### Matching a wanted maximum gap near the Fermi level across iridium-doped crystals that contain oxygen

Among 8 iridium-doped crystals that contain oxygen, one with a maximum gap near the Fermi level of 2.195 eV within 0.070 eV is sought. HSE06 calculations in the unnamed code, one candidate at a time.

Earlier calculations give the change in volume per atom of each candidate:

\begin{tabular}{lrrr}
\hline
candidate & crystal structure & defect & change in volume (\%) \\
\hline
SnO2 & P4\_2/mnm & Ir-doped, cell of 24 atoms & -1.4 \\
BaNi2As2O8 & R-3 & Ir-doped, cell of 52 atoms & 0.8 \\
Ta2O5 & C2/c & Ir-doped, cell of 28 atoms & -0.8 \\
SiO2 & rutile & Ir-doped, cell of 48 atoms & 2.4 \\
Al2O3 & R-3c & Ir-doped, cell of 40 atoms & 2.0 \\
Si2N2O & Cmc2\_1 & Ir-doped, cell of 60 atoms & 1.1 \\
ZrO2 & P4\_2/nmc & Ir-doped, cell of 48 atoms & 0.7 \\
HfO2 & P4\_2/nmc & Ir-doped, cell of 24 atoms & 1.5 \\
\hline
\end{tabular}

Among iridium-doped crystals that contain oxygen, those with a larger change in volume per atom have mostly had a larger maximum gap near the Fermi level in earlier results, which guides the search.

Candidate 1 is Ir-doped SiO2, with a maximum gap near the Fermi level of 3.571 eV. The result is too high, which points to a smaller change in volume per atom. The next candidate is therefore Ir-doped BaNi2As2O8, with a change in volume per atom of 0.8 %, and it gives 2.498 eV. By a straight line through the last two results, the target lies near a change in volume per atom of 0.3 %. Ir-doped ZrO2, at 0.7 %, comes nearest and gives 2.258 eV. Match found after three runs: this crystal meets 2.195 eV within tolerance.